For Fe3Si (Fm-3m), we vary the pressure and calculate the lattice parameter a with PBE in VASP until it meets 5.555 Å, within 0.007 Å. Our setup supports runs at 0, 5, 10 and 20 GPa only.

Starting at 0 GPa, the calculation gives 5.600 Å. The value so far is too high. Since pressure usually shortens the lattice parameters, the search moves to 10 GPa, which gives 5.521 Å.

A straight line through the last two runs reaches the target at about 5.7 GPa. The nearest available setting is 5 GPa, which gives 5.559 Å. With 5.559 Å at 5 GPa, the result falls within tolerance, and the search stops after three runs.